Objective: a density of states near the Fermi level of 0.51 states/eV per atom ± 0.03 states/eV per atom among 8 crystals of space group Pmm2. Method: BLYP in VASP, one candidate per run. The crystal structures were relaxed with PBEsol beforehand. For guidance, the mean atomic mass of each candidate is known and tabulated here.

```
candidate	mean atomic mass (u)
ZrHfSiGe	92.61
MnFeNi5Ru	63.16
MnFeNi5Pt	74.92
ZrTaSiGe	93.22
MnFeNi5Pd	63.83
MnFeNi5Ir	74.56
MnFeCoNi5	57.90
LaPt2SiGe	125.96
```

For crystals of space group Pmm2, earlier results link a higher mean atomic mass to a mostly lower density of states near the Fermi level. The next candidate is chosen on that basis.

1. MnFeNi5Ir is calculated first and gives 1.09 states/eV per atom.
2. This is too high, so a crystal with a higher mean atomic mass is next: LaPt2SiGe, with 125.96 u. It gives 0.53 states/eV per atom.

This is the crystal that was looked for, and the search ends.